To find which of 11 crystals that contain aluminium reaches an effective electron mass of 0.08 mₑ (within 0.02 mₑ), I calculated candidates one after the other using PBE in VASP 6.6.1. Earlier calculations already give the minimum direct gap of every candidate, listed below.

| candidate | structure | minimum direct gap (eV) |
|---|---|---|
| MgAlInO4 | R3m | 2.7 |
| SrAl4PbTe8 | P422 | 1.7 |
| LuSc3Al2Ga2O12 | R3 | 4.4 |
| YAlInN3 | I4mm | 0.9 |
| AlIn2As2P | I-4m2 | 0.4 |
| Li2Al3CuO6 | C2/m | 2.7 |
| LuZnAlC2 | P-4m2 | 1.0 |
| Al5Bi2Sb3 | R3m | 0.3 |
| Al2Cu2Se3S | C2 | 1.0 |
| ZnAl6SnN8 | Pm | 2.2 |
| AlIn3AsP3 | R3m | 0.8 |

For crystals that contain aluminium, previous results suggest that the minimum direct gap and the effective electron mass mostly rise together. Candidates with a larger minimum direct gap should therefore have a larger effective electron mass, and I chose on that basis.

1. First up was SrAl4PbTe8, with a result of 0.27 mₑ.
2. Too high, so I picked AlIn2As2P, whose minimum direct gap of 0.4 eV is smaller. Its result was 0.04 mₑ.
3. A linear estimate from the last two results gives a minimum direct gap of about 0.6 eV. The nearest candidate still left was AlIn3AsP3 (0.8 eV), which gave 0.07 mₑ.

That matches the target of 0.08 mₑ, so the search among the crystals ended here after three runs.